Which thickness of a film with (110) faces gives InAuSn (I4mm) a surface energy of 0.310 J/m², to within 0.005 J/m²? We find out by calculating with PBE in VASP. The runs are limited to 4.7, 7, 9.3 and 11.6 Å, and nothing in between.

Running first at 9.3 Å, we get 0.284 J/m².

We need a higher value but can't tell the direction from one run, so we check 7 Å. It gives 0.312 J/m². Close enough: the result sits within the tolerance, so the search ends here.